The question here is which of 8 crystals that contain silicon has a minimum direct gap of 4.0 eV, within 0.2 eV, with the minimum direct gap calculated for one candidate at a time at the PBE+D3 level in Quantum ESPRESSO. For each of the candidates, the mean nearest-neighbour distance has already been calculated in earlier work, and these values are collected in the table below.

| candidate | structure | mean nearest-neighbour distance (Å) |
|---|---|---|
| SiC | zinc blende | 1.8899 |
| SiO2 | P3_221 | 1.6227 |
| SiC | wurtzite | 1.8864 |
| SiPbC2 | P-4m2 | 2.0152 |
| SiO2 | rutile | 1.7691 |
| SiO2 | P4_12_12 | 1.6239 |
| SiSnC2 | P-4m2 | 1.9887 |
| GeSiC2 | P-4m2 | 1.9202 |

Among crystals that contain silicon, earlier results indicate that a larger mean nearest-neighbour distance mostly goes together with a smaller minimum direct gap, which served as a guide in selecting the next candidate. The search starts with SiSnC2, for which the calculation gives 2.1 eV. Since the target is undershot, the next candidate is SiC (wurtzite), whose mean nearest-neighbour distance is smaller at 1.8864 Å, and it returns 4.0 eV. The crystal thus satisfies the requirement, and the search concluded after two runs.